# A search through crystals that contain gallium for a wanted band gap

To find the crystal among 14 crystals that contain gallium whose band gap is 2.33 eV, within 0.10 eV, the candidates were calculated one by one with VASP 6.6.1 at the r2SCAN level. These calculations start from crystal structures which had been relaxed with PBE beforehand. The following table gives the mean atomic mass of each candidate, which was known before the search.

```
candidate   structure  mean atomic mass (u)
ScGaInN3        P-3m1                 45.25
YGaO3            P3m1                 41.33
GaSb            I-4m2                 95.74
Al4Ga3As6P         Cm                 56.97
Ga6Sb3As2P       P31m                 80.37
AlGa3InSb5       Imm2                 95.98
ScAlGa2N4        Cmm2                 33.43
TiAlGa2P4          Pm                 42.27
Ga2In3AsP4        R3m                 68.27
GaCoCuAs       Pmn2_1                 66.78
GaInAsN           R3m                 68.37
Al2GaIn2N5        R3m                 42.34
GaBO3            R-3c                 25.71
AlGa3SbAs3         Cm                 72.83
```

Earlier results for crystals that contain gallium show that those with a higher mean atomic mass mostly have a smaller band gap, and this trend was used to guide the choice of candidates. The first calculation was done for TiAlGa2P4, and the result is 0.00 eV. As this is too low, a crystal with a lower mean atomic mass was needed, so GaBO3 (mean atomic mass of 25.71 u) came next and gave 4.52 eV. From a linear estimate based on the last two results, the target lies at a mean atomic mass of about 33.73 u. I therefore chose ScAlGa2N4, the nearest remaining candidate with 33.43 u, which gives 1.86 eV. After three runs, the search ends without a match. Judging from the results so far and the rule that guided the search, the crystal we are looking for should have a mean atomic mass between 25.71 u and 33.43 u, yet none of the candidates still untried falls in that range. The closest result came from ScAlGa2N4, with 1.86 eV.